# Determination of the biaxial strain in the (001) plane at which Zr3N2O3 (Cmc2_1) attains a specified volume per atom

For Zr3N2O3 (Cmc2_1), the biaxial strain in the (001) plane is to be found at which the volume per atom equals 14.524 Å³ within 0.020 Å³. Runs are made with PBEsol in SIESTA 5.4.2. Only the settings 0, +0.75, +1.5 and +2.25 % can be used for runs.

The search is begun at 0 %, where 14.245 Å³ is found.

Because stretching a crystal usually gives it more volume, a value that is too low indicates on which side the search should continue. Accordingly, +0.75 % is tried next, and 14.377 Å³ is obtained.

The last two runs, joined by a straight line, put the target at roughly +1.59 %. The run is made at +1.5 %, the nearest available setting, and gives 14.511 Å³.

With this result inside the tolerance, the search is complete after three runs.